Crystals of space group P1: selection of a crystal with a given band gap

For 9 crystals of space group P1, the task is to find one whose band gap equals 3.32 eV within 0.08 eV, by calculating the band gap of single candidates in VASP 6.6.1 with r2SCAN.

Earlier calculations provide the mean nearest-neighbour distance for every candidate, as shown below.

| candidate | mean nearest-neighbour distance (Å) |
|---|---|
| NaAg3Ge2S6 | 2.3198 |
| AlGa10InSb8As4 | 2.5514 |
| AlGa3Te2Se2S2 | 2.3832 |
| Ta6NbSbN8O8 | 1.9407 |
| YAlIn2N4 | 2.0111 |
| Al6GaBP8 | 2.2462 |
| TaV3O10 | 1.7463 |
| MgZn3Si2Ge2O12 | 1.7440 |
| Ag4SiGeS6 | 2.2673 |

In earlier results for crystals of space group P1, the mean nearest-neighbour distance and the band gap mostly move in opposite directions: a larger mean nearest-neighbour distance goes with a smaller band gap. This trend is used in selecting the next candidate.

The search begins with Al6GaBP8, giving 1.66 eV.

Being below the target, the result points to a smaller mean nearest-neighbour distance. For TaV3O10 (mean nearest-neighbour distance 1.7463 Å), the calculation gave 2.06 eV.

As the last result is too low, MgZn3Si2Ge2O12, with a smaller mean nearest-neighbour distance (1.7440 Å), was calculated next and gave 3.54 eV.

After three runs, the search was concluded. According to the guiding rule and the values computed so far, a suitable crystal would be expected to have a mean nearest-neighbour distance in the range from 1.7440 Å to 1.7463 Å. None of the remaining candidates lies in this range. Of the crystals examined, MgZn3Si2Ge2O12 came closest, with 3.54 eV.